We have 11 crystals of space group R-3. We want one whose elastic constant C12 is 54.8 GPa, give or take 5.0 GPa. The elastic constant C12 comes from MACE-MPA-0 calculations in MACE 0.3.16, one crystal after another. Each candidate's formation energy has been calculated before. The values are listed below.

| candidate | formation energy (eV/atom) |
|---|---|
| MgGeSe3 | −0.47 |
| Fe5CuSe6 | −0.09 |
| Ir3RuO8 | −0.90 |
| SnPb3O6 | −1.30 |
| Zr8O13 | −3.13 |
| NbRu3O8 | −1.43 |
| Li2MgSi2O6 | −2.50 |
| Li2NbSbO6 | −2.22 |
| SiPbB2O6 | −2.39 |
| Mg3FeS8 | −0.74 |
| Ba2LaSbO6 | −2.78 |

Earlier results for crystals of space group R-3 give a useful rule. A higher formation energy mostly comes with a lower elastic constant C12. So the formation energy guides the choice.

For Ir3RuO8, the first candidate, the elastic constant C12 is 184.2 GPa.

Too high. We move to a higher formation energy and pick MgGeSe3, whose formation energy is −0.47 eV/atom. This gives 52.2 GPa.

This is the crystal we wanted. It took two runs.